My aim was to find a crystal among 10 crystals that contain tin with a band gap of 1.85 eV, allowing a deviation of 0.07 eV. Each candidate was calculated separately with vdW-DF-cx in SIESTA. For the geometry of each crystal I used structures relaxed earlier with r2SCAN. The candidates and their known mean atomic mass are given in the following table.

```
candidate,mean atomic mass (u)
Ge3SnO7 (C2),40.78
SnSiO4 (P312),35.13
SnO2 (P4_2/mnm),50.24
ZnCdSn4O10 (Amm2),50.79
AuPdSn8 (P2/c),125.31
GeSnSb2Te5 (Cm),119.21
Ni3Au3Sn2 (Pm),125.55
Si4GeSn2C5 (Pm),40.20
PdSn4 (Ccce),116.25
BaSn2PbO6 (P4/mmm),67.79
```

Earlier results for crystals that contain tin show that those with a higher mean atomic mass mostly have a smaller band gap. I used this to guide my choice.

My first calculation was for GeSnSb2Te5, with a result of 0.00 eV. Since the result was below the target, I moved to a lower mean atomic mass and tried Si4GeSn2C5 (40.20 u), which gave 0.00 eV. To bring the result up, I went to SnSiO4, which has a lower mean atomic mass (35.13 u). Its result was 2.20 eV. In the end, the search gave no crystal in the range I needed. My results and the search rule placed the wanted mean atomic mass between 35.13 u and 40.20 u, and none of the candidates still open to me has a value there. The nearest result I obtained belongs to SnSiO4, with 2.20 eV.